**Finding the share of In replaced by Al at which InN (zinc blende) reaches a given mean nearest-neighbour distance**

I looked for the share of In replaced by Al at which the mean nearest-neighbour distance of InN (zinc blende) comes to 1.9519 Å, within 0.0070 Å, using PBEsol in the unnamed plane-wave code. Runs are possible only at 0, 25, 50, 75 and 100 %.

The first setting is 75 %. The result is 1.9390 Å. That is too low, and one run does not show which way to go, so the second run is at 100 %. It gives 1.8956 Å.

Since that step went the wrong way, the next setting is 25 %, on the other side, giving 2.0070 Å. The target lies between the results at 25 % and 75 %, so the next run is at 50 %, between them. It gives 1.9753 Å. There is no setting that meets 1.9519 Å within the tolerance. The results for the neighbouring settings 50 % and 75 % lie on either side of it, and neither is close enough. 75 % is the closer one, at 1.9390 Å. Joining the two results with a straight line gives about 66 % for the target.